Using UPET 0.3.1 with PET-MAD-S 1.6, we calculate the bulk modulus of 11 crystals of three elements one at a time, until one reaches 44 GPa within 9 GPa.

Earlier calculations provide the mean nearest-neighbour distance of every candidate, which we collect here.

\begin{tabular}{lr}
\hline
candidate & mean nearest-neighbour distance (Å) \\
\hline
Mo2SiGe3 (Amm2) & 2.63 \\
ZrHf3N4 (I4/mmm) & 2.26 \\
NbMo2N3 (P-6m2) & 2.19 \\
Ga5InP6 (P3m1) & 2.37 \\
ZrGeO4 (I4\_1/a) & 1.83 \\
Ga2CdS4 (Ama2) & 2.30 \\
Ta6NbC7 (R-3m) & 2.23 \\
TiNb3N4 (Imm2) & 2.20 \\
Hf5CN4 (C2/m) & 2.25 \\
VMoN2 (Imm2) & 2.12 \\
GaIn3Te4 (Cmmm) & 3.07 \\
\hline
\end{tabular}

Among crystals of three elements, a larger mean nearest-neighbour distance has mostly gone together with a lower bulk modulus in earlier results. This helps us decide which candidate to try next. For Hf5CN4, the first crystal we calculate, the bulk modulus is 224 GPa. The result is above the target. We therefore choose a candidate with a larger mean nearest-neighbour distance, namely Mo2SiGe3 at 2.63 Å, and obtain 166 GPa. We are above the target, and a crystal with a larger mean nearest-neighbour distance comes next: GaIn3Te4, at 3.07 Å. Its result is 38 GPa. Since this falls within the tolerance, this crystal is the answer, found after three runs.